Aim: find which of 14 films that contain titanium reaches a density of states near the Fermi level of 0.81 states/eV per atom, give or take 0.03 states/eV per atom. Method PBEsol, program VASP, one crystal at a time.

From earlier calculations I already have the mean nearest-neighbour distance of each candidate:

\begin{tabular}{lrrr}
\hline
candidate & crystal structure & film & mean nearest-neighbour distance (Å) \\
\hline
TiIrSi2(010) & P2\_1/m & 4.0 Å & 2.49 \\
TiTaRu2(110) & P4/mmm & 8.7 Å & 2.60 \\
TiNb3CN3(11-20) & R3m & 6.2 Å & 2.03 \\
ZrTiNbN3(010) & Imm2 & 4.4 Å & 2.14 \\
TiAl3CuPt(010) & Amm2 & 3.7 Å & 2.52 \\
LaTiSi2(100) & Pmn2\_1 & 3.7 Å & 2.55 \\
Zr2Hf3TiN6(100) & C2/m & 4.7 Å & 2.14 \\
YTiGe(100) & P4/nmm & 4.0 Å & 2.68 \\
TiN(001) & rock salt & 6.3 Å & 2.04 \\
Ti11Nb2(0001) & – & 12 Å, Nb at the surface & 2.62 \\
TiVSi(001) & – & 7 Å, V at the surface & 2.51 \\
Ti3TaAl6Ni2(100) & P2/m & 6.7 Å & 2.54 \\
Ti2Si3Ge(110) & C222\_1 & 6.0 Å & 2.50 \\
TiSi(010) & Pnma & 7.2 Å & 2.44 \\
\hline
\end{tabular}

I go by a trend from earlier results for films that contain titanium: the ones with a larger mean nearest-neighbour distance mostly also have a higher density of states near the Fermi level.

For TiSi(010), the first candidate, the density of states near the Fermi level is 0.69 states/eV per atom.

Since the value is too low, I pick TiVSi(001), whose mean nearest-neighbour distance is larger at 2.51 Å. Result: 1.25 states/eV per atom.

Linear estimate: a mean nearest-neighbour distance of about 2.46 Å. Among the remaining crystals TiIrSi2(010) comes closest at 2.49 Å. It gives 0.56 states/eV per atom.

Too low. I switch to a larger mean nearest-neighbour distance, choosing Ti2Si3Ge(110) at 2.50 Å: 0.79 states/eV per atom.

This is the crystal sought. Search finished after four runs.